Ni4SiGe3 (Pm): finding the biaxial strain in the (010) plane that gives a chosen density

The task is to find the biaxial strain in the (010) plane that gives Ni4SiGe3 (Pm) a density of 7.421 g/cm³, to within 0.004 g/cm³. The density is calculated with MACE-MPA-0 in MACE 0.3.16. The available runs are limited to 0, +1, +2 and +3 %.

We begin at +2 %. The result is 7.452 g/cm³. At this stage the value is too high. Because stretching a crystal usually lowers its density, the search moves to +3 %. The result is 7.424 g/cm³. This value is close enough to the target of 7.421 g/cm³. No further run is needed.